Crystals that contain cobalt screened for a wanted Young's modulus

The aim was to find, among 9 crystals that contain cobalt, a crystal with a Young's modulus of 263.4 GPa within 3.0 GPa. Calculations used PET-OMat-S+D3(BJ) in UPET, one candidate after another.

We list below the formation energy of each candidate. The values come from earlier calculations.

```
candidate	structure	formation energy (eV/atom)
Co4SbAs3S4	R3	-0.545
ZrTiCo2Sb2	P-4m2	-0.740
Co2SbAsS2	P2_1	-0.522
ZrTiCo2P2	P-4m2	-1.051
TiCoAs	half-Heusler	-0.881
ZrTiCo2As2	P-4m2	-0.885
ZrTiCo2Bi2	P-4m2	-0.380
TiCoBi	half-Heusler	-0.324
Co4Sb3AsS4	R3	-0.512
```

For crystals that contain cobalt, earlier results show that the Young's modulus is mostly lower where the formation energy is higher. The search made use of this.

1. For ZrTiCo2Sb2, the first candidate, the Young's modulus is 207.8 GPa.
2. The result falls short of the target. ZrTiCo2P2, with its lower formation energy of -1.051 eV/atom, gives 264.4 GPa.

It is therefore the crystal we were looking for. The search took two runs.